### Search over strain along [010] under uniaxial stress for a wanted mean nearest-neighbour distance of MnCoPdPt (Pmmm)

The question addressed is which strain along [010] under uniaxial stress gives MnCoPdPt (Pmmm) a mean nearest-neighbour distance of 2.662 Å to within 0.001 Å. The answer comes from a series of PBE calculations in the unnamed plane-wave code. No runs can be made between the listed settings, which are -2.4, -1.6, -0.8 and 0 %.

The first run, at -1.6 %, gives 2.670 Å.

The value obtained so far is too high. Because stretching a crystal usually moves its atoms apart, the search moves to -2.4 %, which gives 2.662 Å. With this, the target of 2.662 Å is met within the tolerance, and no further runs are needed.